## The effective electron mass of crystals of four elements: a screening study

Here the question is which of 13 crystals of four elements reaches an effective electron mass of 0.326 mₑ, give or take 0.010 mₑ. The effective electron mass is computed for one candidate at a time, with r2SCAN+D3(BJ) in VASP. The atomic positions and cell shapes had already been relaxed with PBE+D3(BJ), not with the method used for these calculations.

From earlier calculations we already know the minimum direct gap of every candidate, as the following table shows.

```
candidate	structure	minimum direct gap (eV)
Ga3InSe3S	P3m1	1.2
Na4SrS2F2	P4/mmm	2.1
SiSnSe2S2	Pm	1.0
BiSbTeSe2	R3m	0.6
Ga4Tl4Se5S3	P3m1	0.4
Bi2Sb4Te3Se6	C2/m	0.5
HgPbTeSe	P6_3mc	0.7
In4Te2SeS	Cm	0.5
Ga4In4Se5S3	P3m1	1.0
GaBAsN	P-6m2	0.9
InBiTeSe2	R3m	1.2
AlGaBN3	P6_3mc	1.9
Sb6Te6Se2S	Cm	0.4
```

We can use a trend from earlier results for crystals of four elements: those with a larger minimum direct gap mostly show a larger effective electron mass.

First, Ga4In4Se5S3 is calculated, with a result of 0.161 mₑ.

This is too low, so we move to a crystal with a larger minimum direct gap: AlGaBN3, with 1.9 eV. It gives 0.330 mₑ.

This crystal therefore meets the target of 0.326 mₑ, and the search is complete.